**Finding the biaxial strain in the (110) plane at which TaAs (I4_1md) reaches a target strain normal to the plane**

The aim of this numerical experiment is to find the biaxial strain in the (110) plane at which the strain normal to the plane of TaAs (I4_1md) reaches -1.3 %, within 0.1 %, using PET-OMat-S calculations in UPET. Within the present set of calculations, the setting can take only the values -3, -1.5, +1.5 and +3 %, and values in between are not accessible.

We begin at -1.5 %, where the calculation yields 0.7 %. As the current result is too high and a crystal that is stretched in a plane usually gets thinner across it, the search continues on the side this indicates, with +3 %. That run gives -1.3 %. Since this falls inside the tolerance, the search ends, after two runs in total.